This search varies the strain along [010] under uniaxial stress for IrWO4 (Cmmm). The target is a mean nearest-neighbour distance of 1.9834 Å, give or take 0.0007 Å. The calculations use PW91 in SIESTA. The settings available for runs are -2.4, -1.6, -0.8 and 0 %, and no others.

The search begins with a run at 0 %, which gives 1.9853 Å. The current value is too high. The next setting follows from physics, because stretching a crystal usually moves its atoms apart. We choose -1.6 %. It yields 1.9771 Å. The target is bracketed by the runs at -1.6 % and 0 %. We run at -0.8 % in between and get 1.9820 Å. No setting meets the target. The results for the neighbours -0.8 % and 0 % bracket 1.9834 Å, but both miss the tolerance. The nearest is -0.8 %, at 1.9820 Å. Linear interpolation puts the target near -0.46 %.